# Selecting from crystals of four elements a crystal with a wanted effective hole mass

Find, among 12 crystals of four elements, one with an effective hole mass of 1.626 mₑ within 0.070 mₑ. Each candidate is calculated in turn with MS2 in VASP. Structures: relaxed with PBE before the calculations reported here.

From earlier calculations, the candidates have the following values of band gap.

\begin{tabular}{lr}
\hline
candidate & band gap (eV) \\
\hline
MgZnCd2Te4 (Cm) & 1.337 \\
Cs4HfSnI12 (R-3m) & 0.975 \\
Ba2TaAlO6 (P4/mmm) & 1.035 \\
LaAl2BiO6 (I-42m) & 2.572 \\
Ge2CSO (Cc) & 1.835 \\
Sc2AlBiO6 (R3) & 2.628 \\
Hf2SiGeO8 (I-4) & 4.704 \\
ZrHf2TiO8 (Cmm2) & 2.880 \\
Ti2GePbO6 (I4mm) & 1.966 \\
Lu4Al3GaO12 (R3) & 4.073 \\
AlInAsP (Pm) & 1.233 \\
ScAlIn2N4 (P4mm) & 0.585 \\
\hline
\end{tabular}

For crystals of four elements, earlier results show that those with a larger band gap mostly have a larger effective hole mass, so the choice follows band gap.

The first candidate is AlInAsP, with an effective hole mass of 0.208 mₑ. Since the value is too low, Lu4Al3GaO12 follows, its band gap being larger at 4.073 eV. It yields 1.681 mₑ. The search ends here: this crystal is the one sought, after two runs.